Search over biaxial strain in the (001) plane for a target mean nearest-neighbour distance in Si4GeSnN8 (Pm)

Goal: a mean nearest-neighbour distance of 1.7767 Å (within 0.0010 Å) for Si4GeSnN8 (Pm), reached by changing the biaxial strain in the (001) plane. Calculations were done with PET-MAD-S 1.6 in UPET 0.3.1. Runs were only possible at -1.5, 0, +1.5 and +3 %.

The search began at 0 %. The result was 1.7641 Å. Because stretching a crystal usually moves its atoms apart and the last result was too low, the next setting followed directly: +1.5 %. Its run gave 1.7703 Å. A straight line through the last two runs reached the target at about +3.0 %. The nearest available setting was +3 %, which gave 1.7770 Å. The target was met at +3 % with 1.7770 Å.